The question was which of 12 crystals of space group F-43m would reach a maximum zone-centre phonon frequency without LO shift of 453.30 cm⁻¹, to within 20.00 cm⁻¹. To answer it, the maximum zone-centre phonon frequency without LO shift was calculated for one candidate after another with SevenNet-l3i5, using SevenNet.

Earlier calculations had given the mean nearest-neighbour distance for each candidate, as shown in the following table.

| candidate | mean nearest-neighbour distance (Å) |
|---|---|
| CsRbSnCl6 | 2.76 |
| Li2GaPt | 2.63 |
| KCaZrTaO6 | 2.19 |
| BaSrZrPbO6 | 2.29 |
| CaScPbBiO6 | 2.25 |
| BaSrTaInO6 | 2.21 |
| TiNbCo4 | 2.50 |
| BaCaRuBO6 | 1.98 |
| KCaZrNbO6 | 2.20 |
| LiMn4CuS8 | 2.30 |
| MgZnAgGe | 2.88 |
| MgTiGaIr | 2.69 |

Earlier results for crystals of space group F-43m showed that those with a larger mean nearest-neighbour distance mostly had a lower maximum zone-centre phonon frequency without LO shift, and this was used to guide the choice of candidates.

The first calculation was for MgTiGaIr, and the result was 248.74 cm⁻¹. To bring the value up, a candidate with a smaller mean nearest-neighbour distance was needed. The choice was TiNbCo4, at 2.50 Å, and its result was 321.19 cm⁻¹. A linear estimate based on the last two results gave a mean nearest-neighbour distance of about 2.15 Å. The closest remaining candidate, KCaZrTaO6 at 2.19 Å, gave 879.05 cm⁻¹. This was too high, so a crystal with a larger mean nearest-neighbour distance was chosen next: LiMn4CuS8, whose mean nearest-neighbour distance was 2.30 Å. It gave 441.64 cm⁻¹. This crystal was therefore the one sought, found after four runs.